### The biaxial strain in the (10-10) plane needed for a given density of Si7Sn5 (P3m1)

Here I looked for the biaxial strain in the (10-10) plane that gives Si7Sn5 (P3m1) a density of 4.323 g/cm³, allowing a deviation of 0.008 g/cm³. All runs used PET-OMAD-S in UPET 0.3.1. Since the calculations can only be done at -1.6, -0.8, 0, +0.8 and +1.6 %, the question really comes down to which of these settings gets closest.

Starting at 0 %, the value is 4.284 g/cm³. The current result is too low, and stretching a crystal usually lowers its density. Putting those two together, the next setting to try was -1.6 %. It gave 4.363 g/cm³.

From the last two runs, a linear estimate gives about -0.79 %. Taking the nearest available setting, -0.8 %, the result is 4.323 g/cm³. This result is within the tolerance, which ends the search.